The number of layers that gives Cu2WS4 (P-42m) a chosen minimum direct gap

The target is a minimum direct gap of 2.144 eV for Cu2WS4 (P-42m), within 0.020 eV. The setting to vary is number of layers. Each run uses r2SCAN+D3(BJ) in the unnamed code. The settings at which a calculation may be performed are restricted to 1, 2, 3 and 4 layers.

The search begins at 2 layers. There the value is 1.924 eV. The value is below the target. The direction is not yet known. A second run at 1 layer gives 2.139 eV. This result is within the tolerance. In total the search used two runs.